### Screening of crystals that contain gallium for a target minimum direct gap

Which of 10 crystals that contain gallium has a minimum direct gap of 1.134 eV within 0.060 eV? To answer this, the minimum direct gap was calculated candidate by candidate using PBE in VASP 6.6.1. The candidates and their formation energies, as obtained in earlier calculations, are as follows.

| candidate | formation energy (eV/atom) |
|---|---|
| Ga3In2As2P3 (Cm) | -0.3124 |
| Al2Ga2InSb5 (Cm) | -0.1483 |
| Sc4GaN5 (C2/m) | -1.4958 |
| Sc2GaN3 (Immm) | -1.2226 |
| Al4GaAs5 (I-4) | -0.4590 |
| Y3Sc2GaN6 (P4mm) | -1.4088 |
| Ga3As2P (I-4m2) | -0.3626 |
| Al2GaInN4 (P-42m) | -0.7319 |
| GaB2P3 (I-4m2) | -0.2285 |
| Ga6AsP5 (R3) | -0.3974 |

For crystals that contain gallium, earlier results indicate that the minimum direct gap tends to be smaller when the formation energy is higher. This was used to select the next candidate.

First, Sc2GaN3 was calculated. The result is 1.710 eV.

Since the value exceeds the target, Al4GaAs5 was taken next because of its higher formation energy of -0.4590 eV/atom. The result is 1.442 eV.

To lower the result, a candidate with a higher formation energy was selected: GaB2P3, with -0.2285 eV/atom. It gives 0.525 eV.

Linear estimate: a formation energy of about -0.3816 eV/atom. Nearest remaining candidate: Ga6AsP5, with -0.3974 eV/atom. Result: 1.150 eV.

This crystal meets the criterion, and the search stops here.